Among 9 crystals of space group Immm, we seek one whose Young's modulus equals 208.06 GPa within 4.00 GPa, evaluating the candidates one after another with MEAM in LAMMPS 22 Jul 2025. The volume per atom of each candidate is known from earlier calculations and is listed in the following table.

```
candidate  volume per atom (Å³)
Ni6Pd                    11.579
Ni2Pd                    12.424
Co3Cu2                   11.451
Al6Co                    15.069
Co2Ni3                   10.992
Ni3Pd2                   12.639
FeCo4                    11.246
Co2Ni5                   10.970
Cu4Pt                    12.536
```

Earlier results for crystals of space group Immm show that those with a larger volume per atom mostly have a lower Young's modulus, and this guided the choice of candidates. The search starts with Co2Ni3, for which the Young's modulus is 232.27 GPa. The result is above the target, so Ni6Pd, with a larger volume per atom of 11.579 Å³, is calculated next and gives 211.83 GPa. This crystal therefore meets the target of 208.06 GPa, which completes the search after two runs.